Here the search runs over 10 crystals that contain titanium: the aim is a mean nearest-neighbour distance of 1.7739 Å, within 0.0300 Å, and each candidate is calculated on its own with LDA in CP2K.

The mean atomic mass of each candidate is already known, and is listed below.

| candidate | mean atomic mass (u) |
|---|---|
| Ti2VMoN2 (Imm2) | 45.1 |
| Ti4Te3Se3S2 (P3m1) | 72.9 |
| Zr3TiN4O2 (Amm2) | 41.0 |
| TiNiCu6 (Pmm2) | 61.0 |
| TiMoSnTe6 (Cm) | 114.2 |
| TiO2 (C2/m) | 26.6 |
| TiMoN2 (P-6m2) | 43.0 |
| MgTiO3 (Cm) | 24.0 |
| TiS2 (Fd-3m) | 37.3 |
| TiSiO4 (P-42_1m) | 23.3 |

The choice is guided by what earlier results show for crystals that contain titanium: those with a higher mean atomic mass mostly also have a larger mean nearest-neighbour distance.

Beginning with MgTiO3, we obtain a mean nearest-neighbour distance of 1.9269 Å. To bring the value down, the next choice has a lower mean atomic mass: TiSiO4, at 23.3 u, giving 1.7910 Å. That settles it: this is the crystal that meets the target of 1.7739 Å.